**Using pressure to steer Si7Ge (Pmm2) toward a chosen change in volume per atom**

Target: a change in volume per atom of −2.9 % for Si7Ge (Pmm2), with a tolerance of 0.1 %. The setting to vary is the pressure, and the calculations use Tersoff in LAMMPS 22 Jul 2025. We can only run the calculations at 1, 2, 3 and 4 GPa.

The search opens with a run at 1 GPa, which gives −1.0 %. The value from the first run, made at the extreme setting, is too high. With only one direction left, we take 2 GPa next. The result is −2.0 %.

The linear estimate from the last two runs puts the target near 2.9 GPa. We run at 3 GPa, the closest setting available, and get −2.9 %. That is within the tolerance, and the search ends after three runs.

For reference, here are all the runs from this search, in the order they were carried out:

| pressure (GPa) | change in volume (%) |
|---|---|
| 1 | −1.0 |
| 2 | −2.0 |
| 3 | −2.9 |